## The mean nearest-neighbour distance of Si3N4 (P6_3/m) as a function of biaxial strain in the (11-20) plane

The aim here is to find the biaxial strain in the (11-20) plane that gives Si3N4 (P6_3/m) a mean nearest-neighbour distance of 1.746 Å, within 0.001 Å. I ran the calculations with PBE+D3(BJ) in SIESTA. The settings are limited to 0, +0.75, +1.5 and +2.25 %, so any run has to use one of them.

The first run, at +2.25 %, gave 1.752 Å. At this point the result was too high. It is known that stretching a crystal usually moves its atoms apart, and that told me which side to search on. The next setting was +1.5 %, with a result of 1.749 Å. Drawing a straight line through the last two results, I expected the target near +0.75 %. The closest setting I could use was +0.75 %, which gave 1.745 Å. Since this lies within the tolerance, no further runs were needed. The search took three runs in total.